**Search over volume per atom for a chosen pressure of MgS (zinc blende)**

At which volume per atom does the pressure of MgS (zinc blende) come to 3.1 GPa, within 0.3 GPa? This was answered with r2SCAN+D3(BJ) calculations in VASP 6.6.1. Runs were possible only at 20.777, 21.242, 21.678, 22.361 and 22.74 Å³.

Run 1 was made at 20.777 Å³ and gave 5.0 GPa. The value so far was too high. Since a smaller volume means a higher pressure, the next run used 21.242 Å³, which gave 3.2 GPa. As this lay within the tolerance, the search stopped here, having used two runs.